One candidate at a time, the work function is calculated with PBE in VASP 6.6.1 until one of 11 films that contain tin gives 6.317 eV within 0.070 eV. Candidates and their mean nearest-neighbour distance from prior calculations:

| candidate | crystal structure | film | mean nearest-neighbour distance (Å) |
|---|---|---|---|
| PdSn(010) | Pnma | 8.0 Å | 2.6868 |
| CeY2Sn9(111) | – | 8 Å, Y at the surface | 3.2531 |
| NiCuAgSn(110) | F-43m | 4.4 Å | 2.6177 |
| InNiAuSn(11-20) | P3m1 | 8.4 Å | 2.5992 |
| Sn2TeSe(11-20) | R-3m | 6.6 Å | 2.9760 |
| Cu3AuSn4(10-10) | P-3m1 | 7.4 Å | 2.6176 |
| SnSb(100) | P4/mmm | 15.5 Å | 3.0133 |
| InAuSn(11-20) | P3m1 | 7.5 Å | 2.7843 |
| Sn3N4(0001) | P6_3/m | 8.7 Å | 2.0312 |
| SnO2(001) | I4_1/amd | 10.4 Å | 2.0892 |
| Mn3Sn(0001) | P6_3/mmc | 4.3 Å | 2.6577 |

Guide for the search: in films that contain tin, earlier results pair a larger mean nearest-neighbour distance mostly with a smaller work function.

The first candidate, Cu3AuSn4(10-10), gives 4.180 eV. Being below the target, this result points to a crystal with a smaller mean nearest-neighbour distance. SnO2(001), whose mean nearest-neighbour distance is 2.0892 Å, gives 6.358 eV. This crystal is the one sought. Search complete.